### Finding the shear strain between [001] and [100] that gives TiPd (Pmma) a target mean nearest-neighbour distance

We want the mean nearest-neighbour distance of TiPd (Pmma) to come to 2.713 Å, give or take 0.001 Å, and we look for the shear strain between [001] and [100] that does this. Each run is an r2SCAN+SOC calculation in the unnamed plane-wave code. Keep in mind that runs are possible only at 0, +1.12, +2.25 and +3.38 %.

We start at +2.25 % and obtain 2.711 Å. The value is below the target, but one run does not show the direction. So we try +3.38 %, which gives 2.705 Å. The last step went the wrong way, so we turn to 0 %, on the other side. This gives 2.722 Å. Since the results at 0 % and +2.25 % are on opposite sides of the target, the next run is at +1.12 %, in between. It gives 2.717 Å. The target of 2.713 Å falls between the results for +1.12 % and +2.25 %, but both miss it by more than the tolerance. Of the two, +2.25 % is closer, giving 2.711 Å. Interpolating linearly between them, we would reach 2.713 Å at about +1.9 %.